## Crystals that contain palladium: selection by maximum zone-centre phonon frequency without LO shift

Which of 13 crystals that contain palladium has a maximum zone-centre phonon frequency without LO shift of 447 cm⁻¹, within 10 cm⁻¹? To answer this, the maximum zone-centre phonon frequency without LO shift is computed with PET-OMAD-S, using UPET 0.3.1, for one candidate at a time. The table lists each candidate together with its mean atomic mass, which is already known.

\begin{tabular}{lrr}
\hline
candidate & structure & mean atomic mass (u) \\
\hline
LiPdRhBi & F-43m & 106.3 \\
TiAgPd2 & Heusler & 92.1 \\
TiPdSi2 & Pmn2\_1 & 52.6 \\
Pd2SnBi & P-6m2 & 135.1 \\
CuAuPdSn2 & P3m1 & 120.9 \\
CdPdF6 & R-3 & 41.6 \\
InPd2Bi & Pmn2\_1 & 134.2 \\
TaPdGe & P4/nmm & 120.0 \\
Co3PdSi4 & R3 & 49.4 \\
In2PdSi2 & P-3m1 & 78.4 \\
ZnAl4Pd & I422 & 46.6 \\
LaPd5 & P6/mmm & 111.8 \\
LiZnPd2 & Heusler & 71.3 \\
\hline
\end{tabular}

Among crystals that contain palladium, a higher mean atomic mass has mostly gone with a lower maximum zone-centre phonon frequency without LO shift in earlier results, and the search makes use of this. The search begins with LiPdRhBi, and the calculation gives 338 cm⁻¹. Because the last result is too low, the search moves to a crystal with a lower mean atomic mass, namely In2PdSi2 (78.4 u). The result is 445 cm⁻¹. Since this result is within the tolerance of the target value, the search among the candidates is complete.